Searching films that contain cobalt for a given net spin moment per atom

The question is which of these 12 films that contain cobalt has a net spin moment per atom of 0.33 μB, within 0.04 μB. The net spin moment per atom is calculated with WC in FLEUR MaX-R8.1, one candidate at a time. The crystal structures were relaxed with PBE beforehand, and these calculations use those geometries.

The table lists the density of states near the Fermi level for each candidate, as obtained in earlier calculations.

\begin{tabular}{lrrr}
\hline
candidate & crystal structure & film & DOS within 0.2 eV of the Fermi level (states/eV per atom) \\
\hline
CoNiPt(001) & – & 13 Å, Pt at the surface & 1.27 \\
AlCo2Ni2Pt(001) & – & 13 Å, Al at the surface & 1.16 \\
Al2Co3Ge(100) & – & 8 Å, Ge at the surface & 1.00 \\
CoAu(110) & P4/mmm & 9.8 Å & 1.43 \\
CoPt(101) & P4/mmm & 10.9 Å & 1.21 \\
Co3Ir2Si5(110) & – & 10 Å, Ir at the surface & 0.48 \\
Co5Ni2(001) & – & 12 Å, Ni at the surface & 1.28 \\
Al2Co3Si(100) & – & 8 Å, Si at the surface & 0.93 \\
Co2PdPt(110) & Pmmm & 6.5 Å & 1.21 \\
Co2Pd7(110) & – & 12 Å, Co at the surface & 1.63 \\
Co2Ag(111) & – & 7 Å, Co at the surface & 2.05 \\
CoPd(11-20) & R-3m & 8.0 Å & 1.26 \\
\hline
\end{tabular}

Among films that contain cobalt, a higher density of states near the Fermi level has mostly gone with a larger net spin moment per atom in earlier results, so the next candidate is chosen accordingly.

1. I started with CoPd(11-20) and got a net spin moment per atom of 1.14 μB.
2. The result is above the target, so I moved to a crystal with a lower density of states near the Fermi level, namely Co3Ir2Si5(110) at 0.48 states/eV per atom. It gives 0.17 μB.
3. Too low. The next candidate is Al2Co3Si(100), whose density of states near the Fermi level is higher at 0.93 states/eV per atom, and it gives 0.32 μB.

That is within the tolerance, so this crystal is the one being looked for.